Which of 10 crystals that contain iridium had a mean nearest-neighbour distance of 1.884 Å, within 0.030 Å? To find out, we calculated the mean nearest-neighbour distance of one candidate at a time, using PBEsol in VASP.

Before starting, we collected the known mean atomic mass of each candidate in a table.

```
candidate          mean atomic mass (u)
PdIrSi2 (Pmc2_1)                  88.70
Co3NiIr2 (C2/m)                  103.32
IrRu4W (Amm2)                    130.06
Ir8Si7Ge (R3)                    112.94
Hg2Ir (P4/mmm)                   197.80
IrMoO5 (Amm2)                     52.60
HfVIrWO8 (Pmmm)                   61.12
Ti6AuIr (Pm-3)                    84.55
RhIr (P4/mmm)                    147.56
IrSiGe (P6_3/mmc)                 97.64
```

Our choice was guided by earlier results for crystals that contain iridium. In those, a higher mean atomic mass had mostly come with a larger mean nearest-neighbour distance.

1. As the first candidate we took Ir8Si7Ge. The result was 2.469 Å.
2. Since the value was too high, the next candidate needed a lower mean atomic mass. We took IrMoO5 (52.60 u), which gave 1.883 Å.

The value lay within the tolerance, so this crystal was the one, and the search was complete after two runs.